Search among crystals of space group P-6m2 for a given maximum zone-centre phonon frequency without LO shift

This search covers 10 crystals of space group P-6m2. The target maximum zone-centre phonon frequency without LO shift is 310 cm⁻¹, within 50 cm⁻¹. Candidates are calculated one after the other with LDA in VASP.

Earlier calculations give the volume per atom of each candidate. The table lists them.

```
candidate	volume per atom (Å³)
Ga2CO	11.295
NaVSeS	16.676
CsBa2PI2	40.489
NaTaSeS	18.067
NaZnCO3F	10.729
GaInTeSe	28.457
YHSe	15.637
NaNbSeS	18.145
InAlN2	12.320
RbZnCO3F	12.610
```

Earlier results for crystals of space group P-6m2 show a trend. Those with a larger volume per atom mostly have a lower maximum zone-centre phonon frequency without LO shift. This guides the choice of candidates.

Run 1 is for YHSe. It gives 1140 cm⁻¹. The last result is too high, so the search moves to a larger volume per atom. GaInTeSe (28.457 Å³) gives 278 cm⁻¹. This is the crystal we were looking for. No further candidate is needed.